### Crystals of space group I4_1/amd: identification of a crystal with a target electronic permittivity

Target: an electronic permittivity of 5.0, within 0.1. Candidates: 8 crystals of space group I4_1/amd. Method: LDA in VASP, one candidate per run. Values of band gap for each candidate, from earlier calculations, are listed below.

| candidate | band gap (eV) |
|---|---|
| CeO2 | 1.717 |
| HfO2 | 4.343 |
| SnO2 | 1.697 |
| TiO2 | 2.037 |
| ZrO2 | 3.885 |
| HfTiO4 | 3.585 |
| HfSiO4 | 5.416 |
| LaAsO4 | 3.950 |

The selection uses a trend from earlier results for crystals of space group I4_1/amd: where the band gap is larger, the electronic permittivity is mostly lower. TiO2 is calculated first and gives 6.7. Since the value is above the target, LaAsO4 is chosen next for its larger band gap of 3.950 eV. It yields 3.7. Since the value is below the target, HfTiO4 is chosen next for its smaller band gap of 3.585 eV. It yields 5.0. The crystal therefore matches the target, and no further candidates are needed.